Among 10 crystals that contain antimony, a crystal with an effective hole mass of 0.290 mₑ ± 0.010 mₑ is sought. Candidates are calculated one by one with TASK in GPAW. Lattice parameters and atomic positions come from an earlier relaxation with PBEsol.

Table: minimum direct gap of the candidates, from earlier calculations.

```
candidate	structure	minimum direct gap (eV)
InAlSb2	P3m1	1.3
GaSb	zinc blende	0.9
B3Sb2As	Imm2	1.7
Li3Sb	P6_3/mmc	3.0
Ca3SbN	Pm-3m	1.4
MgSiSbN	P3m1	1.4
B3SbP2	I-4m2	0.6
ZrCoSb	half-Heusler	2.2
Ga3SbP2	I-4m2	1.3
Al2SbAs	P3m1	1.6
```

In earlier results for crystals that contain antimony, minimum direct gap and effective hole mass mostly rise together, with a larger minimum direct gap corresponding to a larger effective hole mass. Candidates are chosen accordingly.

The search begins with MgSiSbN, for which the calculated effective hole mass is 0.228 mₑ.

Since the result falls short of the target, the search turns to Al2SbAs, whose minimum direct gap is larger, at 1.6 eV. Its result is 0.294 mₑ.

This meets the target within the tolerance, and the search among the crystals ends here.